For ZnCO3 (R-3c), the lattice parameter c is to be brought to 14.658 Å within 0.030 Å by choosing the pressure. Runs use PBEsol in Quantum ESPRESSO 7.5. No setting other than 0, 2.5, 5 and 10 GPa can be run.

A first run is made at 0 GPa. It gives 14.894 Å.

So far the result is too high. It is known that pressure usually shortens the lattice parameters. The search therefore moves to 5 GPa, which gives 14.571 Å.

Drawing a straight line through the last two results puts the target near 3.7 GPa. At 2.5 GPa, the nearest available, the value is 14.728 Å.

The results for 2.5 GPa and 5 GPa lie on either side of 14.658 Å. These are adjacent settings, so there is nothing left to try, and neither is within the tolerance. Of the two, 2.5 GPa comes closer with 14.728 Å. Interpolating linearly gives about 3.6 GPa for the target.